At which strain along [0001] under uniaxial stress does the volume per atom of Si7GeSnC7 (P3m1) come to 11.955 Å³, within 0.008 Å³? Calculations with PBEsol in Quantum ESPRESSO are used to answer this. Only the settings -1, -0.5, 0, +0.5 and +1 % were available for the runs.

With the setting at +1 %, the first result is 12.043 Å³. With the value too high, the choice of the next setting follows from the fact that stretching a crystal usually gives it more volume. It is +0.5 %, with a result of 11.999 Å³. Linear estimation from the last two runs gives about 0.00 %. At 0 %, the closest setting available, the result is 11.955 Å³. With this value inside the tolerance, the search stops after three runs.